Among 11 crystals that contain tantalum, we looked for one with a volume per atom of 13.960 Å³, within 0.500 Å³. The volume per atom was calculated with SCAN+rVV10 in VASP, candidate by candidate.

Each candidate came with a known mean atomic mass, shown below.

| candidate | structure | mean atomic mass (u) |
|---|---|---|
| TiTaSi4 | F222 | 56.86 |
| Ta2Se5 | Cmmm | 108.11 |
| TaP | I4_1md | 105.96 |
| KTaO3 | cubic perovskite | 53.61 |
| TaSi2 | P6_422 | 79.04 |
| Ta2S5 | Cmmm | 74.60 |
| TaO2 | P4_2/mnm | 70.98 |
| Sr2TiTaNi2As4 | C222 | 82.11 |
| ScTaSn2O6 | Fm-3m | 55.93 |
| LiTaSe3 | R3c | 84.96 |
| Ti2TaW5 | I4/mmm | 149.49 |

Earlier results for crystals that contain tantalum showed a pattern. Those with a higher mean atomic mass mostly had a larger volume per atom. This guided the choice. A first calculation on Sr2TiTaNi2As4 gave a volume per atom of 20.059 Å³. The result was above the target. We chose KTaO3, whose mean atomic mass was lower at 53.61 u. It gave 12.596 Å³. Fitting a straight line to the last two results gave a mean atomic mass of about 58.82 u. The next run was on TiTaSi4, with 56.86 u. The value was 14.085 Å³. That result lay within the tolerance. This was the crystal looked for, found after three runs.